We look for the biaxial strain in the (0001) plane at which the maximum zone-centre phonon frequency without LO shift of MgZnO2 (R-3m) reaches 526.72 cm⁻¹, within 2.00 cm⁻¹, and answer this with PBE calculations in VASP. At present the workflow accepts just the settings -2, -1, 0, +1 and +2 %.

The first run, at 0 %, gives 521.71 cm⁻¹.
Since the value is too low and one point gives no direction, we make a second run at -2 %. It yields 539.99 cm⁻¹.
Drawing a straight line through the last two results, we expect the target at about -0.5 %. The closest setting we can use is -1 %, which gives 530.78 cm⁻¹.
The results for the neighbouring settings -1 % and 0 % straddle 526.72 cm⁻¹, and neither is close enough. The search settles on -1 %, the closer of the two, with 530.78 cm⁻¹. A linear fit between them reaches the target at about -0.6 %.